Screening of crystals of space group P31m that contain tin for a given mean nearest-neighbour distance

Calculations with PBEsol in GPAW 26.7.0 are made for one candidate at a time to find which of 9 crystals of space group P31m that contain tin has a mean nearest-neighbour distance of 2.4357 Å to within 0.0200 Å. The mean atomic mass is already known for all candidates and is listed as follows.

| candidate | mean atomic mass (u) |
|---|---|
| SiGe2Sn | 73 |
| Si5Ge4Sn3 | 66 |
| Si2GeSn | 62 |
| SiSn5C6 | 58 |
| Ge18SnC5 | 62 |
| SiGe5Sn3C9 | 48 |
| Si8GeSn3 | 54 |
| Si5GeSn3C9 | 38 |
| Si5SnC6 | 28 |

Guiding rule, from earlier results for crystals of space group P31m that contain tin: the mean atomic mass and the mean nearest-neighbour distance mostly rise together, so a higher mean atomic mass points to a larger mean nearest-neighbour distance.

1. First candidate: Si5Ge4Sn3. Calculated mean nearest-neighbour distance: 2.4657 Å.
2. This is too high, so a crystal with a lower mean atomic mass is next: Si2GeSn, with 62 u. It gives 2.4310 Å.

This is the crystal that was looked for, and the search ends.